For La (P6_3/mmc), the lattice parameter c should come to 11.62 Å, within 0.01 Å. Calculations with PBEsol in the unnamed plane-wave code determine the pressure needed. Calculations are available only at the following settings: 0, 0.5, 1, 1.5 and 2 GPa.

We start at 0 GPa and obtain 11.76 Å. So far the result is too high. It is known that pressure usually shortens the lattice parameters. The search therefore continues with 1 GPa and obtains 11.62 Å. With this value inside the tolerance, no further runs are needed.